**Search over biaxial strain in the (0001) plane for a chosen band gap of Ba3CaNb2O9 (P-3m1)**

The task is to find the biaxial strain in the (0001) plane at which the band gap of Ba3CaNb2O9 (P-3m1) reaches 2.596 eV, within 0.020 eV. Each run is a PBE calculation in VASP 6.6.1. The workflow accepts 0, +1, +2 and +3 % as settings and no others.

The initial run is made at 0 % and gives 2.792 eV. With the first run at an end of the range and its value too high, only one direction is left to explore. The workflow continues with +2 %: 2.639 eV. The last two runs define a straight line that meets the target at about +2.6 %. The nearest possible setting, +3 %, yields 2.561 eV. Between +2 % and +3 % the result passes the target of 2.596 eV, but both values stay outside the tolerance and no further setting is available. The best result is 2.561 eV, at +3 %. A straight line through the two results reaches the target at about +2.6 %.